### Searching crystals of space group Amm2 for a target band gap

Among 10 crystals of space group Amm2, we want one whose band gap comes to 1.9 eV, within 0.2 eV. Calculations run one candidate at a time with HSE06 in VASP 6.6.1. We took structures that had already been relaxed with PBEsol. Below is the mean atomic mass for all candidates, known before the search starts.

```json
[
  {"candidate": "Cu4Hg2GeSnTe8", "mean atomic mass (u)": 117},
  {"candidate": "Mg5ZnBiAsP2", "mean atomic mass (u)": 53},
  {"candidate": "KLaHf2O6", "mean atomic mass (u)": 63},
  {"candidate": "Zn3CdTe2SeS", "mean atomic mass (u)": 84},
  {"candidate": "NbAlF8", "mean atomic mass (u)": 27},
  {"candidate": "MnZn3Te3Se", "mean atomic mass (u)": 89},
  {"candidate": "KNbO3", "mean atomic mass (u)": 36},
  {"candidate": "BaSrHf2O6", "mean atomic mass (u)": 68},
  {"candidate": "Cu6BiSbTe8", "mean atomic mass (u)": 108},
  {"candidate": "SrTi2PbO6", "mean atomic mass (u)": 49}
]
```

In earlier results for crystals of space group Amm2, the ones whose mean atomic mass is higher mostly have a band gap that is smaller, so the mean atomic mass is a useful guide here. Our first calculation is for BaSrHf2O6 and gives 5.2 eV. The result is too high, so the next mean atomic mass should be higher. Cu4Hg2GeSnTe8 has 117 u. It gives 0.2 eV. A straight line through the last two results puts the target at a mean atomic mass of about 100 u. Of the candidates left, Cu6BiSbTe8 comes nearest (108 u), and it gives 0.0 eV. This time the rule of thumb did not hold: Cu6BiSbTe8 took us further from the target. So the mean atomic mass is not all that matters here. The search goes on. As the value falls short of the target, a candidate with a lower mean atomic mass is chosen, namely Zn3CdTe2SeS (84 u), which yields 1.8 eV. This crystal meets the requirement, which finishes the search after four runs.